We looked for a crystal among 14 films with (11-20) faces whose electron affinity is 3.01 eV, with a tolerance of 0.07 eV. Each candidate was calculated in turn with MS2 in VASP. We did not relax the structures in this step. They had already been relaxed with PBEsol. The table below lists the band gap of each candidate, taken from earlier calculations.

```
candidate          crystal structure             film  band gap (eV)
Al2GaP2N(11-20)                 P3m1            7.3 Å           1.75
TiSiC2(11-20)                   P3m1            9.7 Å           1.14
AlIn4AsP4(11-20)                 R3m            8.3 Å           1.50
MgGeN2(11-20)                   P3m1            9.6 Å           0.98
LaYO3(11-20)                    P3m1            7.6 Å           3.09
AlBBiAs(11-20)                   R3m            7.9 Å           0.70
AlSb(11-20)                 wurtzite           10.9 Å           1.35
GaInSb2(11-20)                   R3m            8.9 Å           0.73
AlGaInP3(11-20)                 P3m1            5.9 Å           0.75
AlBN2(11-20)                    P3m1            8.6 Å           2.92
Al2SbAs(11-20)                  P3m1           10.4 Å           1.28
Pb5SeS4(11-20)                  R-3m            4.2 Å           1.89
AlIn2SbAs2(11-20)               P3m1            8.7 Å           1.15
SiGe(11-20)                     P3m1  7.9 Å, H-capped           1.59
```

Among films with (11-20) faces, earlier results show that a smaller electron affinity is mostly found where the band gap is larger. This guided our choice. The first candidate is Al2SbAs(11-20), and its electron affinity comes out as 3.95 eV. The value is above the target, so we picked Al2GaP2N(11-20), which has a larger band gap (1.75 eV). Its result is 4.10 eV. With Al2GaP2N(11-20) the value moved the wrong way, even though the rule of thumb said otherwise. The band gap alone does not settle it, so we went on. With the result above the target, we try LaYO3(11-20), whose band gap of 3.09 eV is larger. Its result is 1.12 eV. That falls short of the target. Moving to a smaller band gap, we tried Pb5SeS4(11-20) at 1.89 eV, which gives 3.04 eV. This matches 3.01 eV within the tolerance, so the search is over.